### Finding the biaxial strain in the (001) plane that gives GaIn2AsP2 (Imm2) a target volume per atom

The question here is at which biaxial strain in the (001) plane the volume per atom of GaIn2AsP2 (Imm2) reaches 24.822 Å³, within 0.030 Å³. We answer it with WC calculations in GPAW. The set of settings that can be run is fixed to -0.75, 0, +0.75 and +1.5 %.

We start at 0 % and get 24.504 Å³.

We know that stretching a crystal usually gives it more volume. With the current value too low, the workflow steps to +0.75 % and obtains 24.674 Å³.

From the last two runs, a linear estimate lands at about +1.40 %. The closest setting we have is +1.5 %. There the value is 24.837 Å³.

This is within the tolerance of the target, so the search stops here.